Goal of this workflow: a lattice parameter c of 15.23 Å (within 0.01 Å) for AlGa2N3 (P3m1), reached by adjusting the pressure. Each run is a PET-OMat-S calculation in UPET 0.3.1. Only the following settings are available for runs: 0, 3, 6, 9 and 12 GPa.

We start at 6 GPa and get 15.34 Å. The current result is too high. It is known that pressure usually shortens the lattice parameters, so the search continues with 12 GPa. This gives 15.19 Å. A straight line through the last two runs reaches the target at about 10.4 GPa. The nearest available setting is 9 GPa, which gives 15.26 Å. No available setting meets the target. Neighbouring settings 9 GPa and 12 GPa bracket 15.23 Å, yet both results fall outside the tolerance. Of the two, 9 GPa comes closest at 15.26 Å, and linear interpolation puts the target near 10.3 GPa.